Which of 10 films that contain platinum has a surface energy of 1.38 J/m², within 0.04 J/m²? We calculate the surface energy for one candidate at a time, with MEAM in LAMMPS. From earlier calculations we already know the mean nearest-neighbour distance for each candidate:

| candidate | crystal structure | film | mean nearest-neighbour distance (Å) |
|---|---|---|---|
| NiPt3(001) | C2/c | 6.6 Å | 2.6521 |
| Cu5Pt(010) | Cmmm | 10.8 Å | 2.5544 |
| TiPt(100) | Pmma | 9.1 Å | 2.7654 |
| Cu3Pt(111) | Cu3Au type | 10.6 Å | 2.5809 |
| Ni3Pt(100) | C2/m | 8.5 Å | 2.5011 |
| Cu6Pt(100) | C2/m | 4.3 Å | 2.4318 |
| Ni2Pt(001) | Immm | 11.6 Å | 2.5131 |
| Ni4Pt3(100) | C2/m | 16.0 Å | 2.5414 |
| FePt3(111) | Cu3Au type | 6.7 Å | 2.7066 |
| FePt(101) | P4/mmm | 13.1 Å | 2.6184 |

Earlier results for films that contain platinum show that those with a larger mean nearest-neighbour distance mostly have a higher surface energy. We use this to guide the choice. We start with NiPt3(001). Its surface energy comes out as 1.66 J/m². The result is above the target, so we move to a smaller mean nearest-neighbour distance. The crystal Cu3Pt(111), at 2.5809 Å, gives 1.38 J/m². This crystal meets the target within the tolerance, and the search ends after two runs.